# Search over strain along [010] under uniaxial stress for the minimum direct gap of GeSe (Pnma)

At which strain along [010] under uniaxial stress does GeSe (Pnma) have a minimum direct gap of 0.93 eV? Tolerance 0.01 eV. Runs use rVV10 in the unnamed code. The available settings are -1, -0.5, 0, +0.5 and +1 %. Nothing in between can be run.

Run 1, at 0 %, gives 0.90 eV. Too low. Probe at +0.5 % to find the direction. It gives 0.87 eV. A line through the last two points hits the target near −0.50 %. Closest option is −0.5 %. Got 0.93 eV. The result is within the tolerance. The search is finished after three runs.